The aim here is to find the strain along [001] under uniaxial stress at which SiGeO4 (Cmmm) has a band gap of 3.44 eV, within 0.03 eV, using SCAN calculations in GPAW 26.7.0. Structural relaxation was carried out separately, using PBEsol, before the properties were calculated. No intermediate settings are available, as runs are limited to -2.4, -1.2, 0, +1.2 and +2.4 %.

The search begins with a run at 0 %. The result is 3.72 eV.
This is too high, and one run does not show which way to go, so a second run is made at +2.4 %. It gives 3.46 eV.
This lies within the tolerance, so the search ends.